Our question is simple to state: what share of F replaced by Cl brings the lattice parameter a of AgF (rock salt) to 3.7415 Å, to within 0.0100 Å? Calculations with PBEsol in VASP will tell us. Runs are available at 0, 33.3, 66.7 and 100 % and at no other settings.

Our starting point is 0 %, which gives 3.4500 Å. The value from the first run, made at the end of the range, is too low. The remaining settings all lie on one side, so 33.3 % comes next. It yields 3.7147 Å.

Since the last step helped but fell short, the next run is at 100 %, further along. It gives 3.8495 Å. Now the target is bracketed by 33.3 % and 100 %. A run at 66.7 %, between the two, gives 3.7875 Å. The search ends without a match. The settings 33.3 % and 66.7 % sit next to each other, and the target of 3.7415 Å falls between their results, yet both miss the tolerance. Of the two, 33.3 % comes closest with 3.7147 Å. If we draw a straight line between the two results, it meets the target at roughly 46 %.